Pressure and the density of YScAlN3 (Imm2)

This section asks one question. What pressure gives YScAlN3 (Imm2) a density of 5.01 g/cm³, within 0.01 g/cm³? Runs with PBEsol in Quantum ESPRESSO settle it. We can compute results at 0, 4, 8 and 12 GPa, and at no other setting.

We start at 0 GPa. The result is 4.91 g/cm³. The value so far is too low. It is known that pressure raises the density. The next run therefore used 8 GPa and gave 5.10 g/cm³.

The last two runs suggest, on a straight line, about 4.2 GPa. So the next run is at 4 GPa, the nearest setting. It gives 5.01 g/cm³. The value falls within the tolerance. The search took three runs in all.